Which of 16 crystals that contain nickel has a maximum atomic spin moment of 1.88 μB, within 0.10 μB? We calculate the maximum atomic spin moment one candidate at a time with PBE in SIESTA.

Previous calculations supply the density of states near the Fermi level for all candidates. We list them here.

| candidate | DOS within 0.2 eV of the Fermi level (states/eV per atom) |
|---|---|
| LiFeNiPt (Pmmm) | 0.71 |
| Ni4N (R-3m) | 1.38 |
| MnFeCo3Ni3 (P4mm) | 0.99 |
| NiAg2Ru (P4/mmm) | 1.28 |
| MnCoNi3Pt3 (P-4m2) | 1.02 |
| CoNiPt2 (Pmmm) | 1.16 |
| CrFeNiPt (P4mm) | 0.94 |
| Fe4Ni3Pt (P4/mmm) | 0.66 |
| FeNi (C2/m) | 0.94 |
| FeNiPdPt (P2/m) | 1.12 |
| Ni2Pt (CdI2 type) | 1.62 |
| FeNiPt (Imm2) | 0.80 |
| NiCuIr2 (P-6m2) | 1.44 |
| FeNi (P4mm) | 0.76 |
| Ni4Pt (R-3m) | 1.67 |
| CoNiCu (P3m1) | 1.11 |

We choose candidates using a trend from earlier results for crystals that contain nickel: where the density of states near the Fermi level is higher, the maximum atomic spin moment is mostly smaller. First comes FeNi (C2/m), with a result of 2.68 μB. The result is too high. Next comes CoNiPt2, whose density of states near the Fermi level is higher at 1.16 states/eV per atom, and it yields 1.95 μB. The search therefore ends with this crystal as the one we are looking for.